At which thickness of a film with (11-20) faces does the ionisation energy of ZnCd3Te2Se2 (P3m1) come to 5.492 eV, within 0.020 eV? This is determined here with PBE calculations carried out in CP2K. Runs can be carried out only at 4.4, 6.7, 8.9 and 11.1 Å, so the answer has to be found among these settings.

The initial run is made at 6.7 Å and gives 5.564 eV. Because the result is too high and a single run cannot reveal the direction to take, a further calculation follows at 4.4 Å. It gives 5.737 eV. The change was in the wrong direction. Reversing it, a calculation at 8.9 Å gives 5.496 eV. This is within the tolerance, and the search ends here after three runs.

The following table gathers the runs described above and gives them in the order in which they were done.

```
thickness (Å)  ionisation energy (eV)
6.7                             5.564
4.4                             5.737
8.9                             5.496
```